Setting the band gap of K4ZnAs2 (R-3m) by adjusting the biaxial strain in the (0001) plane

The aim is to find the biaxial strain in the (0001) plane giving K4ZnAs2 (R-3m) a band gap of 0.780 eV, accurate to 0.005 eV. Each run is a PBEsol calculation in VASP 6.6.1. The set of possible runs is fixed: -1, 0, +1 and +2 %.

A first calculation at 0 % yields 0.753 eV. The value is too low, but one run alone does not tell us which way to move. A second run at +1 % gives 0.723 eV. From a straight line through the last two runs, the target should lie near -0.9 %. A run at -1 %, the nearest setting on offer, gives 0.781 eV. This meets the target of 0.780 eV within the tolerance, so no further runs are needed.